Here is a search problem. For GaN (wurtzite), at which biaxial strain in the (11-20) plane does the band gap come to 1.60 eV within 0.04 eV? The runs use PBE+D3(BJ) in VASP. Keep in mind that results can be obtained for -3, -1.5, 0, +1.5 and +3 % only, so those are the settings we can check.

Run one is at +3 % and yields 1.32 eV.

We began at one end of the range and got a value below the target. The search can only continue in one direction now. Trying 0 % gives 1.85 eV.

A straight line through the last two runs reaches the target at about +1.4 %. The nearest available setting is +1.5 %, and it gives 1.59 eV.

This is within the tolerance, so the search ends here.

The table below lists every run described above, in the order in which it was made.

| strain (%) | band gap (eV) |
|---|---|
| 3 | 1.32 |
| 0 | 1.85 |
| 1.5 | 1.59 |